Calculations with PBE in CP2K are used to locate the biaxial strain in the (001) plane at which Ta3Al5 (Pmmm) has a mean nearest-neighbour distance of 2.785 Å, within 0.002 Å. Calculations are available only at -2, -1, 0, +1 and +2 %.

At 0 %, the starting point, the value is 2.770 Å. So far the value is too low. It is known that stretching a crystal usually moves its atoms apart. The next run accordingly used +2 % and obtained 2.784 Å. This satisfies the tolerance around the target 2.785 Å, and the search concludes after two runs.